The question here is which pressure sets the lattice parameter a of LiNbO3 (R-3c) to 5.12 Å, within 0.01 Å, and we answer it with PET-OMAD-S calculations in UPET. The available settings are 0, 3, 6 and 9 GPa, and no others.

At 3 GPa, the first run yields 5.15 Å. The current result is too high. It is known that pressure usually shortens the lattice parameters. The search accordingly steps to 6 GPa, where the value becomes 5.12 Å. The value falls within the tolerance, and the search concludes here.